The task is to find the biaxial strain in the (001) plane at which the mean nearest-neighbour distance of TiO2 (I4_1/amd) reaches 1.9516 Å, within 0.0030 Å. This is determined by calculations with PBE in SIESTA 5.4.2. Runs are limited to -2, -1, 0, +1 and +2 %.

The first run, at 0 %, gives 1.9463 Å. The current result is too low. Since stretching a crystal usually moves its atoms apart, the next run uses +1 %, on the side this indicates. It gives 1.9598 Å. No setting satisfies the tolerance. The neighbouring settings 0 % and +1 % bracket the target of 1.9516 Å, and of these 0 % comes closest, with 1.9463 Å. Interpolating linearly between them places 1.9516 Å at about +0.4 %.